### Screening crystals of space group P6/mmm for a target elastic constant C11

Problem: which of 10 crystals of space group P6/mmm has an elastic constant C11 of 339.6 GPa, within 20.0 GPa? The elastic constant C11 is calculated for one candidate at a time with PET-OMAD-S in UPET.

Here are the candidates together with their volume per atom, taken from earlier calculations.

| candidate | volume per atom (Å³) |
|---|---|
| KYCu10 | 14.702 |
| BaSi2 | 24.409 |
| YGa2 | 20.177 |
| NaMo3O9 | 13.774 |
| KYAg10 | 20.201 |
| AlB2 | 8.455 |
| WSe3 | 31.451 |
| ScNbB4 | 9.347 |
| KYAu10 | 20.110 |
| YZn5 | 16.230 |

For crystals of space group P6/mmm, a larger volume per atom mostly goes with a lower elastic constant C11, as earlier results show. We use this to choose.

1. A first calculation on AlB2 returns 564.4 GPa.
2. Too high, then. Next is YZn5, whose volume per atom of 16.230 Å³ is larger, and it yields 142.2 GPa.
3. From a linear estimate, the target corresponds to a volume per atom near 12.595 Å³. The closest remaining crystal is NaMo3O9, at 13.774 Å³, and its result is 326.9 GPa.

Since this crystal meets the target, the search is complete after three runs.